Which thickness of a film with (100) faces gives TaReSi4 (C2/m) a work function of 4.86 eV, within 0.03 eV? This is determined with WC in SIESTA. Before these calculations, each structure was relaxed with PBE. The settings open to calculation are 4, 7.9, 11.9 and 15.8 Å, and no others.

A first run at 4 Å yields 4.51 eV. The result of the first run, made at an end of the range, is too low. Only settings on one side are left, and 7.9 Å comes next, giving 4.86 eV. That is close enough to the target, so the search stops here.